Here the search runs over crystals, not settings: 9 crystals of four elements, each calculated in turn with PBEsol in the unnamed code, until one has an effective electron mass of 0.341 mₑ within 0.030 mₑ.

Each candidate's band gap is known from earlier calculations and is shown below.

```
candidate            band gap (eV)
Al3In2As2P3 (R3m)            0.821
LaLuY2O6 (Pm)                3.942
Ag5S4NCl2 (Amm2)             0.487
K3NaSe2O8 (P-3m1)            3.820
ZrTi2Pb3O9 (P4/mmm)          1.610
Zn4CdTeSe4 (Imm2)            0.622
K2MgZnF6 (Fm-3m)             5.572
Zr2Hf2SnO10 (R-3m)           2.827
LiTa2CuO6 (R-3)              0.966
```

Earlier results show a rule for crystals of four elements: if the band gap is larger, the effective electron mass is mostly larger too. The choice follows this rule. Starting with Ag5S4NCl2, we get an effective electron mass of 0.258 mₑ. The result is below the target, so we move to a larger band gap. The crystal Al3In2As2P3, at 0.821 eV, gives 0.360 mₑ. This is the crystal we were looking for.